Search among 13 crystals that contain aluminium for one with an effective hole mass of 0.18 mₑ, with a tolerance of 0.03 mₑ. The effective hole mass of each candidate is calculated in turn, with PBE in VASP 6.6.1.

Minimum direct gaps for each candidate, from earlier calculations:

| candidate | structure | minimum direct gap (eV) |
|---|---|---|
| Al2GaN3 | Immm | 2.65 |
| ScAl4BN6 | P3m1 | 3.08 |
| Al2Cu2Se3S | C2 | 1.03 |
| LaSc2AlO6 | R32 | 3.66 |
| Al6AsP5 | R3 | 2.22 |
| Al2AsP | C2 | 1.50 |
| Al2Ga2AsP3 | Amm2 | 1.41 |
| Y2Sc3AlN6 | Cm | 0.74 |
| Al5GaN6 | R32 | 2.76 |
| AlGa2TlP4 | Pm | 0.70 |
| RbHf2AlS5O | Amm2 | 1.34 |
| InAlN2 | Cm | 1.11 |
| AlIn2P3 | I-4m2 | 1.15 |

Among crystals that contain aluminium, a larger minimum direct gap has mostly gone with a larger effective hole mass in earlier results, so the choice is made with that in mind.

A first calculation on Al2Ga2AsP3 returns 0.24 mₑ. With the value too high, RbHf2AlS5O comes next for its smaller minimum direct gap of 1.34 eV, and it gives 0.88 mₑ. Moving on, since the result for RbHf2AlS5O went away from the target and does not fit the tendency. The minimum direct gap does not settle everything. With the value too high, AlGa2TlP4 comes next for its smaller minimum direct gap of 0.70 eV, and it gives 0.18 mₑ. Close enough to 0.18 mₑ. This crystal is the one, found after three runs.